At which share of Sb replaced by P does the volume per atom of GaInSb2 (P-4m2) come to 23.795 Å³, within 0.400 Å³? We answer this with PBEsol calculations in VASP. Runs are possible only at 0, 25, 50, 75 and 100 %.

Starting at 75 % gives 24.585 Å³. The value is too high, but a single run cannot tell which way to move. At 25 % we get 29.058 Å³. Wrong direction. We switch to the other side, 100 %, and get 22.625 Å³. Neither 75 % nor 100 %, adjacent among the available settings, comes within tolerance of the target, although 23.795 Å³ lies between their results. The nearer one is 75 % (24.585 Å³). Interpolating linearly, the target would be reached at about 85 %.